Finding a target maximum atomic spin moment among crystals that contain gadolinium

Using PBE in VASP 6.6.1, we calculate the maximum atomic spin moment of 15 crystals that contain gadolinium one at a time until one reaches 6.532 μB, within 0.005 μB.

We already know the mean nearest-neighbour distance of each candidate from previous calculations. The values are as follows.

| candidate | mean nearest-neighbour distance (Å) |
|---|---|
| Gd3AlC (Pm-3m) | 2.674 |
| GdCo2SiGe (I4mm) | 2.442 |
| Gd3ZnC (Pm-3m) | 2.674 |
| GdAgPb (P6_3/mmc) | 3.023 |
| GdAlO3 (R-3c) | 1.990 |
| LaGdCu2O4 (C2/m) | 1.963 |
| GdYAs2 (R-3m) | 2.926 |
| GdMgHgPt (F-43m) | 3.030 |
| GdAlCu (P6_3/mmc) | 2.757 |
| GdB5C (P4mm) | 1.780 |
| Gd2O3 (P6/mmm) | 2.342 |
| GdYAl2O6 (R32) | 1.982 |
| GdVO4 (I4_1/amd) | 1.831 |
| Gd2AlCo2As (P4mm) | 2.599 |
| GdAlO3 (cubic perovskite) | 2.023 |

Among crystals that contain gadolinium, a larger mean nearest-neighbour distance mostly goes with a larger maximum atomic spin moment, according to earlier results. This guides our next pick.

The first candidate is GdVO4. It gives 6.778 μB.

Since the value lies above the target, we move to a smaller mean nearest-neighbour distance and take GdB5C, at 1.780 Å. It yields 6.534 μB.

With this crystal the search is complete after two runs, since it is the one we are looking for.